The aim is the biaxial strain in the (001) plane at which the strain normal to the plane of SiGe2Sn (I-42d) comes to -1.18 %, within 0.30 %. The runs use PBEsol in VASP 6.6.1. Only the settings -3, -1.5, +1.5 and +3 % can be computed.

The first run, at -3 %, gives 2.51 %.

So far the result is too high. Because a crystal that is stretched in a plane usually gets thinner across it, the search moves to -1.5 %. The result there is 1.26 %.

A straight line through the two latest results meets the target near +1.4 %, so the next run uses +1.5 % and gives -1.28 %.

That result meets the target of -1.18 % within the tolerance. The search stops after three runs.